Calculations with MACE-MPA-0+D3(BJ) in MACE 0.3.16 are used to determine the biaxial strain in the (110) plane at which InAgSe2 (P-4m2) has a volume per atom of 27.87 Å³, within 0.01 Å³. Runs can be carried out at -1.5, 0, +1.5 and +3 %, and at no other settings.

A first calculation is made at 0 % and gives 27.83 Å³.
As the result is too low and stretching a crystal usually gives it more volume, the search moves to +3 %. That run gives 27.90 Å³.
According to a linear estimate from the last two runs, the target lies at about +1.7 %. A run at the nearest available setting, +1.5 %, gives 27.87 Å³.
With 27.87 Å³ at +1.5 %, the target of 27.87 Å³ is met, and three runs were needed.